The search covers 8 crystals that contain phosphorus. Goal: an elastic constant C12 of 31.91 GPa, within 0.30 GPa. Each candidate is run separately with PET-MAD-S 1.6 in UPET. The mean nearest-neighbour distance of every candidate is known from earlier calculations and listed below.

| candidate | structure | mean nearest-neighbour distance (Å) |
|---|---|---|
| Al3B3Sb5P | P3m1 | 2.32 |
| Ga2In2BiSbP2 | P3m1 | 2.58 |
| Ga4SbAs2P | R3m | 2.44 |
| B2PN | R3m | 1.69 |
| Mg2PBr | P3m1 | 2.57 |
| MgSn2P2 | R-3m | 2.68 |
| Mg2PI | P3m1 | 2.65 |
| Mg2PCl | P3m1 | 2.50 |

Among crystals that contain phosphorus, those with a larger mean nearest-neighbour distance mostly have a lower elastic constant C12, according to earlier results. The choice follows that. The first candidate is MgSn2P2. Its elastic constant C12 comes out as 28.74 GPa. The last result is below the target, so the search moves to a smaller mean nearest-neighbour distance. Mg2PI, with 2.65 Å, gives 25.28 GPa. The result for Mg2PI moved away from the target, against the rule of thumb. Mean nearest-neighbour distance is not all that counts. To bring the value up, the next candidate has a smaller mean nearest-neighbour distance: Ga2In2BiSbP2 (2.58 Å). It returns 32.12 GPa. With this result, the crystal sought is identified.